# Search among sheets that contain niobium for a given ionisation energy

A crystal with an ionisation energy of 8.60 eV (tolerance 0.10 eV) is sought among 10 sheets that contain niobium. Each candidate is calculated in turn, using HSE06@PBE in GPAW. Prior to these calculations, all structures had been relaxed with PBE+D3(BJ). From earlier calculations, the band gap is available for every candidate. These values are tabulated below.

```
candidate	form	band gap (eV)
NbSeSBr2	single layer	2.3
Nb3Br8	2 layers	0.3
NaNbCl6	2 layers	3.9
NbInP2Br2	single layer	0.8
NbS2Cl2	2 layers	2.4
NbI2O	single layer	1.6
Nb2O5	single layer	4.8
NaLiNb2Br12	single layer	2.9
NbAlBr2N2	single layer	2.4
NbIBrO	single layer	1.6
```

The selection was guided by earlier results for sheets that contain niobium, according to which those with a larger band gap mostly have a higher ionisation energy.

1. First run, NbIBrO: ionisation energy 5.83 eV.
2. Too low. Next is NaNbCl6, whose band gap is larger (3.9 eV). Result: 8.59 eV.

With this result the search ends, since this crystal is the one being looked for.